### Finding the pressure that gives MgZnO2 (Cm) the wanted density

To find out at which pressure the density of MgZnO2 (Cm) equals 4.23 g/cm³ within 0.02 g/cm³, a series of MACE-MPA-0 runs was made in MACE 0.3.16. Keep in mind that results exist only at 0, 3, 6 and 12 GPa.

We start at 0 GPa, which gives 4.12 g/cm³.

The value so far is too low. Since pressure raises the density, the next setting to try is 3 GPa, which gives 4.22 g/cm³. This lands within the tolerance around the target of 4.23 g/cm³, so no further runs are needed.